# A search among crystals of space group Pm that contain arsenic for a target minimum direct gap

Among 8 crystals of space group Pm that contain arsenic, one with a minimum direct gap of 1.03 eV within 0.06 eV is sought. Candidates are calculated one after the other with HSE06 using VASP 6.6.1. Prior to these calculations, the crystal structures were relaxed with PBE. The mean atomic mass of each candidate is already known and is listed in the following table.

| candidate | mean atomic mass (u) |
|---|---|
| Al8As7P | 48.21 |
| In8As7P | 92.12 |
| Al2In2SbAs2P | 73.27 |
| Al3GaAs2P2 | 45.31 |
| ScGa2BAs4 | 61.86 |
| AlInSbAs | 84.62 |
| Ga8As7P | 69.58 |
| Ga3AlAs4 | 66.98 |

The choice of candidates draws on earlier results for crystals of space group Pm that contain arsenic, which indicate that a higher mean atomic mass mostly goes together with a smaller minimum direct gap.

For Ga3AlAs4, the first crystal considered, the minimum direct gap comes out as 1.24 eV.

This value is too high, so a crystal with a higher mean atomic mass is considered next: Al2In2SbAs2P, whose mean atomic mass is 73.27 u. It gives 1.03 eV.

With this result, the crystal sought has been found, the target of 1.03 eV having been met after two runs.